Screening crystals of space group I-4 for a target band gap

The search covers 12 crystals of space group I-4. For each candidate, VASP 6.6.1 calculates the band gap with r2SCAN. The target is 3.07 eV, with a tolerance of 0.10 eV. The structures used here come from a prior relaxation with LDA. The mean atomic mass of every candidate is already known and is listed below.

```
candidate   mean atomic mass (u)
Be2SiSnN4                     28
BaCaHfTiO6                    50
In2HgTe4                     134
MgGePb2N4                     71
Hg2GeSe4                     113
Ge5SnN8                       42
Ca2WMoO8                      41
SiGe5N8                       36
HfGe5N8                       47
Pd3Sb                        110
Zn2SiGeP4                     44
MgGeSn2N4                     49
```

Earlier results cover crystals of space group I-4. They show that a higher mean atomic mass mostly comes with a smaller band gap. The workflow uses this to pick candidates. The first calculation is for Pd3Sb. The band gap is 0.00 eV. The value is too low. SiGe5N8 is calculated next, because its mean atomic mass of 36 u is lower. The result is 3.05 eV. The target of 3.07 eV is met by this crystal. The search stops after two runs.